### Finding a crystal with a given longitudinal speed of sound among crystals of space group Pm-3m

Using GFN1-xTB in tblite, we look for a crystal with a longitudinal speed of sound of 6.796 km/s, within 0.200 km/s, among 12 crystals of space group Pm-3m. The candidates are calculated one by one. The following table shows the mean nearest-neighbour distance for all candidates, known from earlier calculations.

```
candidate	mean nearest-neighbour distance (Å)
Al4AsP3	2.57
TiGa3N4	2.15
Ge	2.71
Ti4CN3	2.11
Cu4Br3Cl	2.67
ScGa3N4	2.14
HfV3C4	2.13
Si4Ge3Sn	2.66
Ag4BrCl3	2.83
V4CN3	2.04
Ti4C3N	2.13
Cu3AgBr4	2.77
```

Earlier results tell us something useful here: among crystals of space group Pm-3m, the longitudinal speed of sound is mostly lower when the mean nearest-neighbour distance is larger. The choice of candidates follows this trend. We start with Ag4BrCl3. Its longitudinal speed of sound is 3.503 km/s. We need a higher result, which points to a smaller mean nearest-neighbour distance. TiGa3N4, with 2.15 Å, gives 5.798 km/s. Since we are below the target, we move to a smaller mean nearest-neighbour distance and try V4CN3, with a mean nearest-neighbour distance of 2.04 Å. This gives 6.872 km/s. This lies within the tolerance of the target, so we have found our crystal.